### MgS (rock salt): determination of the share of S replaced by Se that yields a specified band gap

At which share of S replaced by Se does MgS (rock salt) attain a band gap of 1.97 eV, within 0.02 eV? The question was addressed by a series of PBEsol calculations in FLEUR. Runs can be carried out at 0, 62.5, 75 and 100 % and at no other settings.

Starting at 100 % gave 1.78 eV.

The first run was made at the extreme end of the available settings, and its result was too low. Only settings on one side therefore remain, and 62.5 % was taken next. It gave 1.96 eV. This is within the tolerance of the target, and the search was ended after two runs.